Goal: find which of 11 crystals that contain bromine has a density of 6.6 g/cm³, within 0.2 g/cm³. The density is calculated for one candidate at a time with r2SCAN+D4 in VASP 6.6.1.

Known mean atomic mass of each candidate:

```
candidate	structure	mean atomic mass (u)
AuSbPBr	P3m1	107.40
InSb2BrO4	P4/mmm	62.78
MgBr2	CdI2 type	61.37
InP2BrO4	P4/mmm	40.08
Cs3BiBr6	Fm-3m	108.71
Li6BrClO2	P4/mmm	18.90
K2IBr	P4/mmm	71.25
K4Br3Cl	Im-3m	53.94
BiBr	C2/m	144.44
TeBr2	rutile	95.80
CaCdBr4	P2/m	78.68
```

Guide for the choice: in earlier results for crystals that contain bromine, mean atomic mass and density mostly rise together, a higher mean atomic mass with a higher density. The search begins with InP2BrO4, whose density is 5.2 g/cm³. Since the value is too low, K2IBr is tried next for its higher mean atomic mass of 71.25 u. It gives 3.4 g/cm³. The result for K2IBr moved away from the target, against the rule of thumb, so the mean atomic mass is not all that counts. The search goes on. Since the value is too low, BiBr is tried next for its higher mean atomic mass of 144.44 u. It gives 6.8 g/cm³. That matches the target of 6.6 g/cm³ within the tolerance. Search done after three runs.